Goal: find the strain along [110] under uniaxial stress at which the mean nearest-neighbour distance of Sr2NbRuO6 (I4/m) reaches 2.1064 Å, within 0.0020 Å. Calculated with PBEsol in VASP. The available settings are -3, -2, -1 and 0 %. Nothing in between can be run.

First calculation at 0 % gives 2.1105 Å. The result is too high. From physics, stretching a crystal usually moves its atoms apart. So the search goes to -1 %. It gives 2.1024 Å. -1 % and 0 % are neighbours, and the target of 2.1064 Å falls between their results. Neither is close enough. The search ends without a match. Best is -1 %, at 2.1024 Å. Linear interpolation gives about -0.5 % for the target.